We seek, among 16 films that contain strontium, a crystal with an electron affinity of 1.398 eV to within 0.090 eV. Each candidate is calculated in turn with PBE, using VASP. The table below gives the band gap of every candidate, taken from earlier calculations.

```
candidate         crystal structure                    film  band gap (eV)
SrCO3(010)                     Pnma                  10.3 Å           3.65
Sr2MgZnP2F2(100)                  –  8 Å, Mg at the surface           0.78
BaSrF4(100)                  Pmn2_1                   4.0 Å           6.39
SrSnO3(100)                    Pnma                   5.8 Å           1.74
Sr2ZrHfO6(100)                 I4/m                   5.8 Å           3.57
Sr2IBrCl2(11-20)                R3m                   9.6 Å           3.76
SrCaTi2O6(100)                I-42m                  10.9 Å           2.60
SrS(110)                  rock salt                   6.4 Å           1.34
SrPbF4(11-20)                  R-3m                   6.3 Å           4.42
SrMg2Bi2(11-20)               P-3m1                   7.3 Å           0.49
SrAl2Si2(11-20)               P-3m1                   4.2 Å           0.72
SrZn2As2(11-20)               P-3m1                   6.4 Å           0.53
SrCa2BiP(110)                P4/mmm                  12.3 Å           0.19
Sr2ZnWO6(010)                P2_1/c                   8.5 Å           2.29
BaSrZr2O6(100)                I-42m                   5.9 Å           3.55
BaSrO2(110)                  P4/mmm                  10.9 Å           1.92
```

Earlier results for films that contain strontium show that those with a larger band gap mostly have a smaller electron affinity. This guides the choice among the candidates. A first calculation, for SrAl2Si2(11-20), gives 3.347 eV. Being too high, this points towards a larger band gap. The candidate SrPbF4(11-20), with a band gap of 4.42 eV, gives 1.513 eV. Since the result exceeds the target, we turn to a larger band gap and take BaSrF4(100), with 6.39 eV, which gives 1.412 eV. That agrees with 1.398 eV within the tolerance, so this crystal is the one we were looking for.